Calculations with MACE-MPA-0+D3(BJ) in MACE 0.3.16, done one candidate at a time, were used to find which of 11 crystals of space group Immm that contain oxygen has a volume per atom of 8.92 Å³, within 0.40 Å³. The mean atomic mass of each candidate is already known:

| candidate | mean atomic mass (u) |
|---|---|
| SrCa2O3 | 36.0 |
| HfSi2SnO8 | 40.1 |
| Mg3Cd2O5 | 37.8 |
| SiSn3O8 | 42.7 |
| SrMg2O3 | 30.7 |
| HfSi3O8 | 32.6 |
| HfSn3O8 | 55.2 |
| Si3SnO8 | 27.6 |
| RbO | 50.7 |
| Si3GeO8 | 23.7 |
| BaSr4O5 | 56.8 |

Previous results for crystals of space group Immm that contain oxygen say that a higher mean atomic mass mostly means a larger volume per atom, at least within this group. The search relies on that. Starting with Si3GeO8, the volume per atom comes out as 8.35 Å³. The result is too low. Si3SnO8, whose mean atomic mass is 27.6 u and so higher, gives 9.05 Å³. This crystal meets the target within the tolerance. Total: two runs.